## A search over the biaxial strain in the (001) plane for a target density in Al3SbAs2 (Imm2)

The aim is a density of 3.89 g/cm³ for Al3SbAs2 (Imm2), within 0.01 g/cm³, by changing the biaxial strain in the (001) plane. Each setting was calculated with r2SCAN+D3(BJ), using VASP. Since the calculations can only be done at -2, -1, 0, +1 and +2 %, the question really comes down to which of these settings gets closest.

At +1 %, the starting point, the result is 3.93 g/cm³. The current result is too high, and stretching a crystal usually lowers its density. Putting those two together, the next setting to try was +2 %. It gave 3.89 g/cm³. That is within the tolerance, so the search stops here.